# The volume per atom of crystals that contain chlorine and the search for a prescribed value

It is asked which of 13 crystals that contain chlorine has a volume per atom of 16.61 Å³, within 0.70 Å³. The volume per atom is calculated with PBEsol+D3(BJ) in GPAW for one candidate at a time.

Values of the mean atomic mass, known beforehand for every candidate, are collected in the following table.

```
candidate	mean atomic mass (u)
Cs2BrCl (R-3m)	95
Mg2PCl (R3m)	29
CsICl2 (R-3m)	83
Na3ClO (Pm-3m)	24
Cs2BrCl (P4/mmm)	95
BeCl2 (CdI2 type)	27
NaICl2 (R-3m)	55
SrCaAsCl (Pmmm)	60
NaInCl4 (R-3m)	47
CsBa2PCl2 (P-6m2)	85
Na2BrCl (R-3m)	40
Li6NCl3 (P-3m1)	16
CuCl2 (fluorite)	45
```

Among crystals that contain chlorine, earlier results indicate that the volume per atom is mostly larger where the mean atomic mass is higher. The candidates are selected with this in mind. The first candidate is NaICl2, for which a volume per atom of 27.10 Å³ is obtained. The value is too high. The next candidate is therefore Na3ClO, whose mean atomic mass is lower, at 24 u, and for which 17.14 Å³ is obtained. The result lies within the tolerance of the target, so this is the crystal that was looked for, and the search is concluded after two runs.